Screening crystals that contain gold for a target maximum zone-centre phonon frequency without LO shift

The question is which of 10 crystals that contain gold reaches a maximum zone-centre phonon frequency without LO shift of 131.36 cm⁻¹, with a tolerance of 6.00 cm⁻¹. Candidates are calculated individually with PET-OMat-S in UPET. The following values of the mean nearest-neighbour distance come from earlier calculations on the candidates.

```
candidate      structure  mean nearest-neighbour distance (Å)
CuAuAs            P4/nmm                                 2.51
ZnAu2SnSe4         I-42m                                 2.56
AlAu5                R32                                 2.90
InAuBi      half-Heusler                                 2.99
AgAuPb6             R-3m                                 3.22
AgAu2               Immm                                 2.92
Au3Pd4Sn2          P-3m1                                 2.71
InAuTeS       I2_12_12_1                                 2.60
Cu7Au              Fm-3m                                 2.62
Ag2AuSn             P3m1                                 2.92
```

The candidates are crystals that contain gold. For such crystals that contain gold, earlier results link a larger mean nearest-neighbour distance with a lower maximum zone-centre phonon frequency without LO shift in most cases. The choice relies on this link.

The first calculation, for CuAuAs, yields a maximum zone-centre phonon frequency without LO shift of 220.95 cm⁻¹. To bring the value down, AlAu5 is calculated next, with a larger mean nearest-neighbour distance of 2.90 Å. It yields 144.47 cm⁻¹. Joining the two most recent results by a straight line indicates a mean nearest-neighbour distance of about 2.97 Å. Among those left, InAuBi (2.99 Å) lies nearest and gives 87.97 cm⁻¹. The result is too low, so the next candidate has a smaller mean nearest-neighbour distance: AgAu2, at 2.92 Å. It gives 128.85 cm⁻¹. The result matches the target of 131.36 cm⁻¹ within the tolerance, so this crystal is the one sought.